Search among films with (10-10) faces that contain titanium for a target density of states near the Fermi level

Which of 14 films with (10-10) faces that contain titanium has a density of states near the Fermi level of 1.491 states/eV per atom, within 0.020 states/eV per atom? The density of states near the Fermi level is calculated one candidate at a time with PBEsol in Quantum ESPRESSO.

Earlier calculations provide the mean nearest-neighbour distance for all candidates. They are listed here.

```
candidate,crystal structure,film,mean nearest-neighbour distance (Å)
Ti2NCl(10-10),P-3m1,7.9 Å,2.13
ZrTi2N3(10-10),P-3m1,10.6 Å,2.04
TiWGe(10-10),P-62m,18.2 Å,2.55
ZrTi(10-10),P-3m1,7.9 Å,2.86
Ti2NbN3(10-10),P-3m1,10.4 Å,2.02
TiMoC2(10-10),R-3m,5.3 Å,1.98
TiN(10-10),NiAs type,5.0 Å,2.01
Ti2CrN3(10-10),P-3m1,7.7 Å,1.92
HfTiN2(10-10),P-3m1,3.6 Å,2.03
Ti2CO(10-10),R-3m,3.5 Å,1.97
TiMoN2(10-10),P-3m1,7.4 Å,2.07
TiTa2C3(10-10),P-3m1,5.4 Å,2.01
TiPdGe(10-10),P-62m,15.1 Å,2.54
Ti2NbAl3(10-10),P-3m1,11.7 Å,2.65
```

Earlier data on films with (10-10) faces that contain titanium show a trend. A larger mean nearest-neighbour distance mostly comes with a higher density of states near the Fermi level.

The first candidate is Ti2NCl(10-10). Its density of states near the Fermi level comes out at 0.576 states/eV per atom.

The result falls short of the target. We move to ZrTi(10-10), with a larger mean nearest-neighbour distance of 2.86 Å, and get 1.484 states/eV per atom.

This meets the target of 1.491 states/eV per atom. The search ends here.